## Finding the biaxial strain in the (0001) plane that gives EuAgSb (P6_3/mmc) a wanted volume per atom

The question is which biaxial strain in the (0001) plane gives EuAgSb (P6_3/mmc) a volume per atom of 25.543 Å³, to within 0.030 Å³, and it is answered by PBEsol calculations in VASP 6.6.1. Calculations are available only at 0, +1.2, +2.4 and +3.6 %, so the answer has to be chosen from among these settings.

We begin at +3.6 % and obtain 25.729 Å³.

We know that stretching a crystal usually gives it more volume. With the value so far too high, this tells us to continue with +2.4 %, and that run yields 25.541 Å³. Since this lies within the tolerance of the target value, we stop here, having made two runs in total.